Strain normal to the plane of Nb3W3C5 (Cm) as a function of biaxial strain in the (001) plane

The aim is the biaxial strain in the (001) plane at which Nb3W3C5 (Cm) has a strain normal to the plane of 1.27 %, within 0.10 %. Runs with PBE in GPAW are used to find it. Runs are available only at -1.6, -0.8, +0.8 and +1.6 %.

The run at +1.6 % comes first and gives −1.16 %. So far the value was too low. The next setting, +0.8 %, lies on the side indicated by the fact that a crystal that is stretched in a plane usually gets thinner across it. Its result was −0.60 %. A linear estimate points to roughly −1.87 %, so the next run is at the nearest setting, −1.6 %. It gives 1.27 %. The target of 1.27 % is met within the tolerance, and the search is complete.